At what strain along [110] under uniaxial stress does ZnCd3Te4 (P-43m) reach a minimum direct gap of 0.70 eV, within 0.01 eV? I addressed this with a series of LDA calculations in the unnamed plane-wave code. Calculations can be carried out only at the following settings: -3.6, -2.4, -1.2 and 0 %.

I started the search at -2.4 %, which gave 0.65 eV. With the result below the target and no direction yet known, I tried -3.6 % next, which gave 0.60 eV. A linear estimate from the last two runs places the target near -1.2 %. I therefore ran at -1.2 %, the closest setting available, and obtained 0.70 eV. This lies within the tolerance around the target of 0.70 eV, so I ended the search after three runs.

The complete sequence of runs described above is listed in the following table.

| strain (%) | minimum direct gap (eV) |
|---|---|
| -2.4 | 0.65 |
| -3.6 | 0.60 |
| -1.2 | 0.70 |